This section locates, by HSE12 calculations in the unnamed code, the biaxial strain in the (001) plane for which the minimum direct gap of SnO2 (Pbcn) equals 3.56 eV within 0.02 eV. Prior to these calculations, the structures were relaxed with r2SCAN. Calculations are available only at 0, +0.8, +1.6 and +2.4 %.

Starting at +2.4 %, we obtain 3.34 eV.

At the extreme setting the first result was too low, which leaves settings on one side only. The next run, at +0.8 %, gave 3.57 eV.

The search ends at +0.8 %, where the result, 3.57 eV, agrees with 3.56 eV within the tolerance.

Exactly 3.56 eV would follow at about +0.870 %, by interpolation between the runs.